**Screening crystals that contain cadmium by mean nearest-neighbour distance**

To find which of 11 crystals that contain cadmium reaches a mean nearest-neighbour distance of 2.45 Å within 0.03 Å, calculations with PBE in CP2K 2026.2 are made candidate by candidate.

Listed below is the mean atomic mass of every candidate, which is known in advance.

```
candidate   structure  mean atomic mass (u)
CdAu        NiAs type                   155
MgCdW2O6           R3                    60
CdSnF6            R-3                    43
Cr2CdSe4       spinel                    76
Cd2PbSe3        P-3m1                   111
ZnCd3Se2S2         Pm                    78
Zn2Cd2TeS3         Pm                    72
CaCdO2         P4/mmm                    46
CaCdF4           Pmmn                    38
GaCd2Ni3       P4/mmm                    78
CdHg             R-3m                   156
```

For crystals that contain cadmium, earlier results indicate that the mean nearest-neighbour distance is mostly larger where the mean atomic mass is higher. The search uses this as a guide. Calculated first, GaCd2Ni3 gives 2.61 Å. Since the result is too high, the next candidate has a lower mean atomic mass. This is MgCdW2O6, at 60 u, and it gives 2.05 Å. By a linear estimate from the last two results, the target corresponds to a mean atomic mass of about 73 u. The closest remaining candidate, Zn2Cd2TeS3 at 72 u, gives 2.45 Å. Since this is within the tolerance of the target value, this crystal is the one that was looked for, found after three runs.